For Mg3CdTeS3 (P3m1), I searched for the biaxial strain in the (0001) plane that sets its density to 3.22 g/cm³, within 0.01 g/cm³, using r2SCAN in VASP. Only the following settings could be computed: -1, 0, +1 and +2 %.

My first run, at 0 %, gives 3.29 g/cm³. So far the value was too high. It is well established that stretching a crystal usually lowers its density, so the next setting to try was +1 %, and it gave 3.26 g/cm³. Drawing a straight line through the last two results, I expect the target near +2.3 %. I ran the closest available setting, +2 %, and got 3.22 g/cm³. That result lies within the tolerance, so three runs were all it took.